For AlAgS2 (P3m1), the gap between filled and empty levels should reach 3.23 eV, give or take 0.04 eV. The setting varied is the share of S replaced by Se, and each run uses r2SCAN0 in the unnamed plane-wave code. Runs are available only at the following settings: 0, 5.56, 12.5 and 25 %.

The first run, at 0 %, gives 3.94 eV.

A first run at the edge of the range gave too high a value. There is nothing further out to try, so the search moves inward to 12.5 %, which yields 3.64 eV.

A linear estimate based on the last two runs suggests 29.6 %. Since 25 % is the nearest setting available, that is where the next run goes. It gives 3.22 eV.

That is within the tolerance of the target, so the search ends after three runs in total.